Of 14 point defects in crystals that contain silicon, one was sought with a maximum gap near the Fermi level of 2.09 eV, within 0.10 eV. The maximum gap near the Fermi level was calculated candidate by candidate, using PBEsol in the unnamed code.

The distance to the site's neighbours of each candidate was already known from earlier calculations:

| candidate | crystal structure | defect | mean distance to neighbours (Å) |
|---|---|---|---|
| ZnCu2SiS4 | Pmn2_1 | Ge-doped, cell of 32 atoms | 2.2489 |
| SrSiO3 | cubic perovskite | Y-doped, cell of 40 atoms | 2.5341 |
| Si3Ge | P2/m | P-doped, cell of 32 atoms | 2.3607 |
| Si3N4 | P31c | Pd-doped, cell of 28 atoms | 1.9837 |
| CdSiAs2 | I-42d | Ge-doped, cell of 32 atoms | 2.4946 |
| MgCdSi2As4 | I-4 | Te-doped, cell of 40 atoms | 2.7374 |
| SiO2 | P3_221 | Ge-doped, cell of 27 atoms | 2.3983 |
| Si3GeO8 | Cmmm | F-doped, cell of 48 atoms | 1.9740 |
| ZnCdSi2As4 | I-4 | Hg-doped, cell of 64 atoms | 2.6104 |
| SiGe | Cm | As-doped, cell of 36 atoms | 2.4675 |
| LiSiBO4 | I-4 | Ni-doped, cell of 35 atoms | 1.8117 |
| Si | diamond | Ga-doped, cell of 54 atoms | 2.3745 |
| TiSiC2 | R3m | Sc-doped, −1% biaxial strain in the (0001) plane, cell of 64 atoms | 2.1359 |
| Si3Ge3N8 | Pm | Bi-doped, cell of 28 atoms | 2.1293 |

Earlier results for point defects in crystals that contain silicon showed that those with a larger distance to the site's neighbours mostly had a smaller maximum gap near the Fermi level. This guided the choice of candidates. Started with Ge-doped ZnCu2SiS4, which gave 1.05 eV. The last result was below the target. Next was F-doped Si3GeO8, chosen for its smaller distance to the site's neighbours of 1.9740 Å, and it gave 3.20 eV. The last two results, joined by a straight line, placed the target near a distance to the site's neighbours of 2.1159 Å. The nearest candidate left, Bi-doped Si3Ge3N8 at 2.1293 Å, was run next and gave 1.20 eV. Result too low. Moved to a smaller distance to the site's neighbours with Pd-doped Si3N4 (1.9837 Å): 2.11 eV. Its result lay within the tolerance, so this was the crystal looked for. The search ended after four runs.